For CdCl2 (sheet), we ask which share of Cd replaced by Sb gives a maximum gap near the Fermi level of 1.77 eV, with a tolerance of 0.10 eV, and answer it with PBEsol runs in GPAW. The geometries used here come from earlier relaxations with r2SCAN. Runs can be performed at 0, 8.33, 14.29 and 25 %, but not at any intermediate setting.

We start at 0 %, which gives 4.04 eV. A value that is too high at an end setting leaves only one direction open. Moving that way, we try 8.33 % next and find 3.08 eV. The trend is right but the step was too short, so we run at 25 % and get 1.83 eV. The run at 25 % gives 1.83 eV and meets the target, so the search ends after three runs.